For AlGaO3 (Pmn2_1), which biaxial strain in the (001) plane gives a density of 3.25 g/cm³? Within 0.01 g/cm³ is close enough. Calculations with MACE-MPA-0 in MACE will tell. Runs are only possible at -1, -0.5, 0, +0.5 and +1 %.

To begin, we take +1 %. This yields 3.18 g/cm³. So far the value is too low. Since stretching a crystal usually lowers its density, the search moves to +0.5 %. The result is 3.20 g/cm³. The change was in the right direction but too small. At 0 %, further along, we get 3.22 g/cm³. We have not gone far enough. The next run is at −1 %, a step further on. It returns 3.28 g/cm³. From the last two runs, a linear estimate gives roughly −0.50 %. The closest setting we can use is −0.5 %. There the value is 3.25 g/cm³. This is within the tolerance, so the search ends.